### Biaxial strain in the (0001) plane as a control parameter for the mean nearest-neighbour distance of ScGe2SbTe5 (P3m1)

The biaxial strain in the (0001) plane at which the mean nearest-neighbour distance of ScGe2SbTe5 (P3m1) reaches 2.9012 Å, within 0.0020 Å, was determined from rev-vdW-DF2 calculations performed with VASP. Runs can be performed only at the settings -3, -2, -1 and 0 %, and no intermediate values are accessible.

At 0 %, a value of 2.9322 Å was obtained. The value obtained so far was too high. Since stretching a crystal usually moves its atoms apart, the search moved to −1 %, which gave 2.9217 Å. The target is reached at about −3.0 % according to a straight line through the last two results. At −3 %, the closest available setting, 2.9018 Å was found. At −3 %, the value of 2.9018 Å agrees with the target of 2.9012 Å, so no further runs were needed beyond these three runs.